Selecting among crystals of space group C2/m that contain sulfur by mean nearest-neighbour distance

Among 12 crystals of space group C2/m that contain sulfur, one with a mean nearest-neighbour distance of 3.00 Å, to within 0.02 Å, is sought. Each candidate is calculated in turn with PBE in CP2K. Below, each candidate is listed with its known mean atomic mass.

```
candidate,mean atomic mass (u)
Pb4SeS3,125.49
Ge4SeS3,58.21
Pb2TeS,143.51
Pb5SeS4,124.32
Sn4SeS3,81.25
Ag2SiPbS4,72.41
Li5TaS5,34.18
Pb4Te2SeS,149.38
NaY2ScS4,46.75
MgZn2Cd2S5,54.02
Ge8Se5S3,67.00
Rb2LaLuS4,76.63
```

For crystals of space group C2/m that contain sulfur, earlier results link the mean atomic mass to the mean nearest-neighbour distance: where the mean atomic mass is higher, the mean nearest-neighbour distance is mostly larger. The choice of candidates follows this.

The first candidate is Ge8Se5S3, with a mean nearest-neighbour distance of 2.77 Å.

With the value too low, the next candidate is Pb5SeS4, with a higher mean atomic mass (124.32 u). It yields 3.01 Å.

This is the crystal that was looked for, and the search ends.